The goal is the pressure at which ZrHfO4 (Pc) has a lattice parameter c of 5.2729 Å, to within 0.0050 Å. Each run uses PET-OMAD-S in UPET. Calculations can be done for 0, 1.5, 3 and 4.5 GPa and for no other setting.

Start at 1.5 GPa. This gives 5.2227 Å. The result is too low, and pressure usually shortens the lattice parameters. So 0 GPa is the next setting. It yields 5.2715 Å. This is within the tolerance. The search ends.